Screening crystals of four elements for a chosen band gap

Our goal is a crystal with a band gap of 2.1 eV, allowing 0.1 eV either way. There are 8 crystals of four elements to choose from, and each calculation, done with r2SCAN+SOC in VASP, covers one of them. The atomic positions and cell shapes were taken from a relaxation with PBE. Each candidate's mean atomic mass is known in advance and listed here.

| candidate | structure | mean atomic mass (u) |
|---|---|---|
| Si4GePbN8 | I-4 | 36.02 |
| GaInCdO4 | R3m | 51.56 |
| Sn5Te2SeS2 | I4mm | 99.18 |
| Cs2Mg2BiSb | P4mm | 107.53 |
| Ba3ZrSn2O9 | P4/mmm | 58.98 |
| PdPtSbI | P3m1 | 137.54 |
| WMoSi2Ge2 | P4mm | 80.20 |
| NaBiSeS | R3m | 85.75 |

This trend holds for crystals of four elements in earlier results: a higher mean atomic mass mostly comes with a smaller band gap. It helps us decide which candidate to try.

The first candidate is Cs2Mg2BiSb. Its band gap comes out as 0.7 eV. Since the result is too low, GaInCdO4 comes next. Its mean atomic mass of 51.56 u is lower. The calculation gives 1.0 eV. Being below the target, the result points to a lower mean atomic mass. For Si4GePbN8 (mean atomic mass 36.02 u), the calculation gave 2.0 eV. So this crystal is the one we were looking for.